Question: which of 9 crystals of three elements has an effective electron mass of 0.65 mₑ, within 0.01 mₑ? We calculate the effective electron mass with PBE+D3(BJ) in VASP, one candidate at a time. Earlier calculations give the minimum direct gap for each candidate, as follows.

\begin{tabular}{lrr}
\hline
candidate & structure & minimum direct gap (eV) \\
\hline
Si3Ge3N8 & R-3m & 2.684 \\
AgAsBr4 & C2/m & 1.127 \\
MgSnS2 & I4mm & 1.309 \\
GaIn3Se4 & Cm & 0.310 \\
BaSnF4 & P4/nmm & 3.560 \\
MoTeSe & P6\_3mc & 1.300 \\
SnPbP2 & P3m1 & 0.765 \\
BeSnS2 & Cm & 2.172 \\
MgPbO2 & Amm2 & 1.238 \\
\hline
\end{tabular}

Earlier results for crystals of three elements show that those with a larger minimum direct gap mostly have a larger effective electron mass. That guides the choice here.

GaIn3Se4 first. Its effective electron mass is 0.07 mₑ.

Too low. So next a crystal with a larger minimum direct gap: BaSnF4, whose minimum direct gap is 3.560 eV. It gives 0.65 mₑ.

This is the crystal that was sought, with a value matching 0.65 mₑ.